I looked for a crystal among 12 crystals of space group Cm with a density of 2.94 g/cm³ within 0.20 g/cm³, calculating one candidate at a time with r2SCAN in the unnamed plane-wave code.

Each candidate's mean atomic mass is known beforehand and listed here.

| candidate | mean atomic mass (u) |
|---|---|
| YAl7N8 | 24 |
| Ga3AlAs4 | 67 |
| PtS2 | 86 |
| AlB3P4 | 23 |
| In3BAs4 | 82 |
| C | 12 |
| GaAl3N4 | 26 |
| Ga4PN3 | 44 |
| InB3As4 | 56 |
| GaInN2 | 53 |
| Al3BSb4 | 72 |
| MgO | 20 |

Earlier results for crystals of space group Cm point to a rule that holds for most of them: a higher mean atomic mass goes with a higher density. The candidates were picked on that basis.

The first candidate is GaInN2, with a density of 6.59 g/cm³. The value is too high, so a lower mean atomic mass is needed. C, at 12 u, gives 2.14 g/cm³. The linear estimate from the last two results is a mean atomic mass of about 19 u. The closest remaining candidate is MgO, at 20 u, giving 3.04 g/cm³. This crystal is the one being sought, so the search ends after three runs.